We search 9 sheets that contain oxygen for an electron affinity of 5.561 eV within 0.060 eV, running rVV10 in the unnamed plane-wave code for one candidate after another.

For each candidate, the mean nearest-neighbour distance is already known from previous calculations:

| candidate | form | mean nearest-neighbour distance (Å) |
|---|---|---|
| NbBr2O | single layer | 2.2587 |
| ZnWO4 | single layer | 1.8687 |
| AgNO2 | 2 layers | 1.4826 |
| HfW2O8 | 3 layers | 1.8131 |
| PbO | 3 layers | 2.3615 |
| MoO3 | 3 layers | 1.7771 |
| Sn2O3 | 2 layers | 2.1125 |
| PdPtTe4O10 | single layer | 1.9352 |
| BiBrO | single layer | 2.6512 |

Previous results for sheets that contain oxygen show mean nearest-neighbour distance and electron affinity moving in opposite directions in most cases, with a larger mean nearest-neighbour distance usually paired with a smaller electron affinity. This guides the selection.

The first candidate is PdPtTe4O10, with an electron affinity of 4.147 eV. Below the target, so the search turns to a smaller mean nearest-neighbour distance. AgNO2, at 1.4826 Å, yields 5.540 eV. This crystal matches the target of 5.561 eV, and the search ends after two runs.